Selecting a crystal by work function from among films that contain gold

This workflow searches 11 films that contain gold for a work function of 3.8 eV, accepting results within 0.1 eV. Each candidate is calculated in turn with PBEsol in GPAW. The candidates and their mean nearest-neighbour distance, as found in earlier calculations, are as follows.

| candidate | crystal structure | film | mean nearest-neighbour distance (Å) |
|---|---|---|---|
| AlAu2(001) | I4/mmm | 4.4 Å | 2.74 |
| Au3SeS2(10-10) | – | 10 Å, Se at the surface | 2.40 |
| LaAl3Au(100) | I4mm | 6.5 Å | 2.70 |
| LaAu3(0001) | – | 7 Å, La at the surface | 2.95 |
| InAu(110) | P4/mmm | 15.6 Å | 2.92 |
| Hf4ZnAu(100) | C2/m | 17.0 Å | 2.87 |
| BaAu2(11-20) | P6/mmm | 9.6 Å | 2.96 |
| MgAu(110) | CsCl type | 20.8 Å | 2.81 |
| AgAu2Sn(001) | Cmcm | 12.3 Å | 2.92 |
| CaIn2Cd3Au6(110) | – | 7 Å, In at the surface | 2.90 |
| Cu3Au(111) | Cu3Au type | 8.6 Å | 2.59 |

The choice of candidate is guided by earlier results for films that contain gold: in these, the mean nearest-neighbour distance and work function mostly move in opposite directions, so a larger mean nearest-neighbour distance points to a smaller work function.

1. The first candidate is CaIn2Cd3Au6(110), with a calculated work function of 4.5 eV.
2. The result lies above the target. We therefore move to a larger mean nearest-neighbour distance and try BaAu2(11-20) (2.96 Å), which gives 3.2 eV.
3. As the value falls short of the target, a crystal with a smaller mean nearest-neighbour distance is chosen next. This is InAu(110), at 2.92 Å, and the result is 4.4 eV.
4. Linear estimate for the mean nearest-neighbour distance at the target: about 2.94 Å. Nearest remaining candidate: LaAu3(0001), at 2.95 Å, giving 3.8 eV.

The value is close enough to 3.8 eV, so this is the crystal required.